Finding the biaxial strain in the (001) plane that gives SiGe (Cm) its target density

We want the biaxial strain in the (001) plane at which the density of SiGe (Cm) comes to 3.757 g/cm³, give or take 0.009 g/cm³. Calculations with Tersoff in LAMMPS 22 Jul 2025 should tell us. Keep in mind that the calculations can only be done at 0, +1.2, +2.4 and +3.6 %.

Starting point: 0 %, which gives 3.931 g/cm³. So far the result is too high. We know that stretching a crystal usually lowers its density, so that points to +1.2 % as the next setting. It gives 3.869 g/cm³. The straight line through the two most recent runs hits the target around +3.4 %. At +3.6 %, the nearest available setting, we get 3.754 g/cm³. The search ends here, since this is within the tolerance. Total: three runs.